Which of 14 crystals with the wurtzite structure has a maximum zone-centre phonon frequency without LO shift of 331.23 cm⁻¹, within 20.00 cm⁻¹? Calculations with MACE-MPA-0+D3(BJ) in MACE, one candidate at a time, can find out. The table below lists the bulk modulus of each candidate, taken from earlier calculations.

<table>
<tr><th>candidate</th><th>bulk modulus (GPa)</th></tr>
<tr><td>CdS</td><td>55.68</td></tr>
<tr><td>ZnTe</td><td>51.75</td></tr>
<tr><td>GaSb</td><td>55.70</td></tr>
<tr><td>CdTe</td><td>38.08</td></tr>
<tr><td>LiCl</td><td>25.69</td></tr>
<tr><td>GaAs</td><td>76.40</td></tr>
<tr><td>ZnS</td><td>77.58</td></tr>
<tr><td>CdSe</td><td>44.15</td></tr>
<tr><td>InSb</td><td>44.12</td></tr>
<tr><td>AgCl</td><td>35.67</td></tr>
<tr><td>GaN</td><td>162.22</td></tr>
<tr><td>ZnSe</td><td>66.63</td></tr>
<tr><td>ZnO</td><td>140.89</td></tr>
<tr><td>BN</td><td>431.90</td></tr>
</table>

For crystals with the wurtzite structure, earlier calculations suggest that the maximum zone-centre phonon frequency without LO shift is mostly higher when the bulk modulus is higher. The choice of candidates follows that trend.

A calculation for GaAs opens the search and yields 256.02 cm⁻¹. To bring the value up, a crystal with a higher bulk modulus is chosen: ZnS, at 77.58 GPa. It gives 331.69 cm⁻¹. That matches the target of 331.23 cm⁻¹, so this crystal is the one sought.